Problem: for Ni2Pt2Si3Ge (Pm), which pressure brings the volume per atom to 13.08 Å³ within 0.03 Å³? Each trial is a PBEsol calculation in VASP 6.6.1. We may compute the crystal at 0, 2.5, 5, 7.5 and 10 GPa and at no other setting.

We begin at 2.5 GPa and obtain 13.56 Å³. Because pressure lowers the volume per atom, a result that is too high calls for 7.5 GPa next. It gives 13.23 Å³.

A straight line through the last two runs reaches the target at about 9.8 GPa. The nearest available setting is 10 GPa, which gives 13.09 Å³. Close enough to 13.08 Å³, within the tolerance. Done.